### Search over biaxial strain in the (111) plane for a target Fermi velocity of TiN (rock salt)

Goal: the biaxial strain in the (111) plane at which the Fermi velocity of TiN (rock salt) reaches 7.131 ×10⁵ m/s, within 0.020 ×10⁵ m/s. Calculations use LDA in FLEUR. Relaxation of the structures preceded these runs and used PBEsol. Calculations can be done for 0, +0.8, +1.6 and +2.4 % and for no other settings.

At 0 %, the first calculation gives 7.255 ×10⁵ m/s.

An extreme setting was used for the first run. The value it gave was too high. The search can only move one way from there. +0.8 % came next. It gave 7.145 ×10⁵ m/s.

This is close enough. The search is complete after two runs.